The question is which biaxial strain in the (001) plane brings the maximum zone-centre phonon frequency without LO shift of LiGaSeS (I2_12_12_1) to 344.0 cm⁻¹, within 0.8 cm⁻¹. It is answered with HSE06 in the unnamed code. The data set covers -1.5, -0.75, 0, +0.75 and +1.5 % and no other settings.

Run 1 is at 0 %. The result is 354.6 cm⁻¹. This is above the target, and the direction is not yet known. The next run is at -1.5 % and gives 372.5 cm⁻¹. A linear estimate places the target at about +0.89 %. So the next run is at +0.75 %, which gives 345.9 cm⁻¹.

The last step went the right way but not far enough. The next run is at +1.5 %, further on. It gives 343.8 cm⁻¹. The result is within the tolerance, so no further run is needed. Interpolating between the runs gives about +1.429 % for exactly 344.0 cm⁻¹.